Which of the crystals that contain nickel has the wanted density

Question: which of 11 crystals that contain nickel has a density of 7.404 g/cm³, within 0.200 g/cm³? Density was calculated one candidate at a time with PBE in VASP.

The table lists the candidates and their mean atomic mass, which is known in advance.

| candidate | structure | mean atomic mass (u) |
|---|---|---|
| Co2NiIr | Pmmm | 92.2 |
| Ni4B3 | C2/c | 38.2 |
| Co2NiAuAs2 | P-62m | 87.2 |
| VNi4Mo | C2/m | 63.6 |
| Sr2NiOsO6 | P4/mmm | 52.0 |
| Co3Ni4Cu3 | P4mm | 60.2 |
| Ni3Au5 | P4mm | 145.1 |
| NiMo | CsCl type | 77.3 |
| NbNi2Ge | Pmmn | 70.7 |
| NiPdSiGe | Pmn2_1 | 66.5 |
| Al6Co2Ni | P-3m1 | 37.6 |

In crystals that contain nickel, the mean atomic mass and density have mostly moved together in earlier results: a higher mean atomic mass, a higher density. That is used to pick the next candidate.

1. I started with NbNi2Ge. Result: 8.630 g/cm³.
2. Since the value is too high, a lower mean atomic mass is needed. Co3Ni4Cu3, with 60.2 u, gives 8.944 g/cm³.
3. For Co3Ni4Cu3 the value moved away from the target. The tendency with mean atomic mass does not hold here. Since the value is too high, a lower mean atomic mass is needed. Ni4B3, with 38.2 u, gives 7.413 g/cm³.

That is close enough to 7.404 g/cm³ to be within the tolerance, so this crystal is the one sought.